## Worked exercise: searching crystals of space group P4mm for a given Debye temperature

Our target is a Debye temperature of 487.3 K, with a tolerance of 10.0 K. The candidates are 9 crystals of space group P4mm. We compute their Debye temperatures one by one with PBE in VASP 6.6.1.

For each candidate, the volume per atom is known from earlier work. We list them here.

\begin{tabular}{lr}
\hline
candidate & volume per atom (Å³) \\
\hline
PbTiO3 & 14.053 \\
TaNi2Si & 12.887 \\
NiPtRu2 & 13.571 \\
Hf3TiCN3 & 11.466 \\
TiVMnCo & 12.515 \\
ScAl2GaN4 & 9.674 \\
AlGaCoRu & 12.809 \\
K2Ca2BiAs & 37.776 \\
SrTi2PbO6 & 12.853 \\
\hline
\end{tabular}

Among crystals of space group P4mm, a larger volume per atom mostly goes with a lower Debye temperature. This is known from earlier results. It helps us choose the next candidate.

1. A first calculation for SrTi2PbO6 yields a Debye temperature of 369.4 K.
2. The result falls short of the target. The next candidate should have a smaller volume per atom. We take Hf3TiCN3, whose volume per atom is 11.466 Å³, and obtain 564.7 K.
3. The result exceeds the target. The next candidate should have a larger volume per atom. We take AlGaCoRu, whose volume per atom is 12.809 Å³, and obtain 489.8 K.

That is close enough to 487.3 K. This crystal is our answer.